# Biaxial strain in the (10-10) plane needed for a given density of Si4SnC5 (R3m)

The question is at which biaxial strain in the (10-10) plane the density of Si4SnC5 (R3m) reaches 4.106 g/cm³, within 0.010 g/cm³. Calculations with PET-OMat-S in UPET 0.3.1 answer it. Runs are available only at -1, 0, +1 and +2 %.

Starting at −1 %, the calculation gives 4.238 g/cm³. The last result was too high. The next setting was chosen on the side indicated by a known effect. That effect is that stretching a crystal usually lowers its density. With +1 %, the value is 4.101 g/cm³. This is within the tolerance of the target, so the search stops.